The target for Sn (I4_1/amd) is a density of states near the Fermi level of 0.33 states/eV per atom, within 0.01 states/eV per atom. The setting to find is the share of Sn replaced by Si, and r2SCAN calculations in VASP are used for it. The crystal structures were relaxed beforehand with PBE. Calculations can be done at 0, 12.5, 50, 75 and 100 % and at no other setting.

A first run at 75 % comes out at 0.36 states/eV per atom.

The value is above the target. To see which way the setting acts, we try 100 % and get 0.33 states/eV per atom.

So the setting is 100 %, giving 0.33 states/eV per atom against a target of 0.33 states/eV per atom. In total the search took two runs.